## Locating a target transverse speed of sound among crystals of space group R-3m

One candidate at a time, the transverse speed of sound of 10 crystals of space group R-3m is calculated with MACE-MPA-0 in MACE until one lies within 0.09 km/s of 4.72 km/s. The table below lists the mean atomic mass, already known, for each candidate.

| candidate | mean atomic mass (u) |
|---|---|
| Cu7Mo6 | 78.50 |
| Co2Ni2Cu | 59.76 |
| MgZnSe2 | 61.91 |
| YSc4N5 | 33.88 |
| Mg6ZnSe7 | 54.57 |
| Nb2V2MoC5 | 44.37 |
| CaPbSe2 | 101.31 |
| Zr3NbC2N2 | 52.33 |
| TiTaSi2 | 71.25 |
| Zr4MoN5 | 53.09 |

For crystals of space group R-3m, earlier results point to a link: a higher mean atomic mass usually comes with a lower transverse speed of sound. The search uses this as a guide.

For YSc4N5, the first candidate, the transverse speed of sound comes out as 5.70 km/s.

Since the result is above the target, the next candidate has a higher mean atomic mass. The choice is Zr3NbC2N2 (52.33 u), which gives 4.69 km/s.

Here the search stops, since this crystal meets the target within the tolerance.